### How the shear strain between [001] and [100] sets the band gap of SiO2 (P4_32_12)

For SiO2 (P4_32_12), we look for the shear strain between [001] and [100] that brings the band gap to 6.22 eV, allowing a tolerance of 0.01 eV. Each run is an SCAN calculation in VASP. All structures had first been relaxed with LDA, and the calculations were then done on those structures. Keep in mind that runs are possible at 0, +2.25, +4.5 and +6.75 % and at no other settings.

We start with 0 % and obtain 6.29 eV. Too high at the first, end-of-range setting. That leaves settings on one side only. The next, +2.25 %, gives 6.27 eV. A straight line through the last two runs reaches the target at about +7.9 %. The nearest setting available is +6.75 %, which gives 6.18 eV. If we draw a straight line through the last two results, it meets the target near +4.7 %. We therefore run at +4.5 %, the closest available setting, and obtain 6.22 eV. This value is close enough to the target, so the search is finished.